Choice of thickness of a film with (10-10) faces for a required density of states near the Fermi level in AlCu (R-3m)

For AlCu (R-3m), which thickness of a film with (10-10) faces gives a density of states near the Fermi level of 0.470 states/eV per atom within 0.002 states/eV per atom? Calculations with PBEsol in GPAW 26.7.0 answer this. We can run at 4, 4.8, 5.6 and 6.4 Å and at no other setting.

Run 1 at 5.6 Å gives 0.386 states/eV per atom.

That is too low. One run does not show which way to go, so a second run is made at 4.8 Å. It gives 0.471 states/eV per atom. The result is close enough to 0.470 states/eV per atom. The search ends here, after two runs.